Which biaxial strain in the (001) plane gives KNbO3 (cubic perovskite) a band gap of 1.46 eV, within 0.01 eV, is the question here, and calculations with PBEsol in VASP settle it. We restrict the runs to -2, -1, 0, +1 and +2 %, and no intermediate settings are computed.

At 0 %, the first calculation yields 1.51 eV.

This is too high, and a single run does not show which way to go, so a second run follows at +1 %. It gives 1.46 eV. This meets the target of 1.46 eV within the tolerance, so no further runs are needed.